We search 10 crystals of space group I-42d for a crystal with a refractive index at 589 nm with excitons of 1.7, accepting deviations up to 0.1. Each candidate is calculated separately with HSE06+BSE in VASP. The structures used here were not relaxed in the present calculations but had previously been relaxed with r2SCAN.

For every candidate the mean atomic mass is known in advance, and it is given in the table below.

```
candidate  mean atomic mass (u)
SiS2                         31
BeGeN2                       27
NaPN2                        20
SiO2                         20
MgGeN2                       31
GaAlN2                       31
AgPN2                        42
LiBO2                        12
LiGaSe2                      59
BeSiN2                       16
```

The choice of candidate follows a trend seen in earlier results for crystals of space group I-42d: where the mean atomic mass is higher, the refractive index at 589 nm with excitons is mostly higher as well.

We begin with GaAlN2, and the calculation gives 2.3.

Since the result lies above the target, we turn to a crystal with a lower mean atomic mass, namely LiBO2 at 12 u. It gives 1.7.

The crystal therefore matches the target within the tolerance and is the one the search was looking for.